Can one of 17 films that contain zirconium reach an ionisation energy of 6.98 eV? A match within 0.20 eV counts. We test candidates one after another with PBE, run in VASP. The crystal structures were relaxed beforehand with a different method, PBEsol. For each candidate, the band gap comes from earlier calculations. They are listed here.

| candidate | crystal structure | film | band gap (eV) |
|---|---|---|---|
| ZrHfSe2O2(010) | – | 7 Å, Se at the surface | 0.22 |
| ZrGeO4(001) | I4_1/a | 5.3 Å | 3.73 |
| ZrHfS4(010) | P2_1/m | 3.8 Å | 1.82 |
| Zr2SeO3(100) | – | 10 Å, Se at the surface | 0.69 |
| ZrS2(001) | P2_1/c | 15.6 Å | 0.95 |
| ZrSi3O8(100) | Cmmm | 9.1 Å | 1.98 |
| ZrSiO4(001) | I4_1/a | 7.8 Å | 4.22 |
| ZrGeTe4(110) | Cmc2_1 | 11.5 Å | 0.50 |
| Zr2SO3(100) | – | 10 Å, S at the surface | 1.42 |
| ZrSiC2(10-10) | P6_3mc | 14.3 Å | 0.20 |
| Zr3Se2O4(001) | – | 8 Å, Se at the surface | 0.84 |
| ZrTiO4(001) | I4_1/a | 5.2 Å | 3.23 |
| Ca2ZrGeB2P2(100) | – | 8 Å, Zr at the surface | 0.26 |
| ZrO2(001) | – | 8 Å, O at the surface | 3.96 |
| Zr4As4C(100) | I4/mmm | 9.3 Å | 0.30 |
| ZrHfSe4(100) | I-4m2 | 10.5 Å | 0.52 |
| ZrHfO4(010) | Pc | 5.2 Å | 3.95 |

Among films that contain zirconium, a larger band gap mostly goes with a higher ionisation energy, according to earlier results. The search uses this to pick the next candidate.

ZrHfSe2O2(010) comes first. It gives 4.42 eV. To bring the value up, we need a larger band gap. ZrTiO4(001) has 3.23 eV and gives 7.36 eV. Too high. ZrSi3O8(100) has a smaller band gap, namely 1.98 eV, so it comes next. It gives 6.80 eV. So the search has found its crystal. It took three runs.